# Searching crystals of space group P4/mmm that contain tin for a chosen volume per atom

We looked among 14 crystals of space group P4/mmm that contain tin for one whose volume per atom came to 25.90 Å³, within 0.50 Å³, calculating one candidate after another with optB88-vdW in SIESTA.

The table gives the mean atomic mass of each candidate, known in advance.

| candidate | mean atomic mass (u) |
|---|---|
| CaZnSn2 | 85.72 |
| SrSn2PbO6 | 62.82 |
| BaSn3Pb2O9 | 70.12 |
| Ba2TiSnO6 | 53.72 |
| TiSnPb2O6 | 67.70 |
| CaHgSn2 | 119.52 |
| ZnCdSn2O4 | 59.90 |
| Sr2TiSnO6 | 43.78 |
| Sr3Ti2SnO9 | 41.42 |
| Sr2TaSnO6 | 57.09 |
| Ca3Ti2SnO9 | 31.91 |
| Sr2HfSnO6 | 56.84 |
| CaCdSn2 | 97.48 |
| Mg4SiSn | 40.67 |

Among crystals of space group P4/mmm that contain tin, a higher mean atomic mass had mostly gone together with a larger volume per atom in earlier results. The search made use of this.

The calculation for TiSnPb2O6, the first candidate, gave 13.41 Å³.

With the result too low, the next pick was CaHgSn2, whose mean atomic mass was higher at 119.52 u. It gave 25.97 Å³.

The match was close enough to 25.90 Å³, and the search among the crystals ended with this one.